Our goal is an effective hole mass of 0.444 mₑ, within 0.050 mₑ, among 13 crystals of four elements. We compute the effective hole mass of one candidate after another with TM in VASP.

From earlier calculations, each candidate has the following minimum direct gap:

```
candidate	structure	minimum direct gap (eV)
MgTiGaIr	F-43m	1.221
Al4SeC2S	I-4	1.458
TiZnGaIr	F-43m	0.678
SiGe2SnO8	Immm	2.112
Mg2GaAgTe4	I-42m	1.562
La2MgHfO6	R-3	4.654
MgZrAlIr	F-43m	1.502
BeCd5Te4Se2	P3m1	0.510
La2MgSiO6	R-3	3.994
MgZrInIr	F-43m	1.371
Hf2SiSnO8	Immm	2.207
Al2GaSb2P	Imm2	0.712
YSc2InN4	Cmmm	0.826
```

For crystals of four elements, earlier results link a larger minimum direct gap to a larger effective hole mass in most cases. We let this steer the search.

We start with MgZrInIr, whose effective hole mass comes out at 0.578 mₑ. That is too high, so we turn to a crystal with a smaller minimum direct gap: YSc2InN4, with 0.826 eV. It gives 0.449 mₑ. The result lies within the tolerance of the target, which makes this the crystal we seek.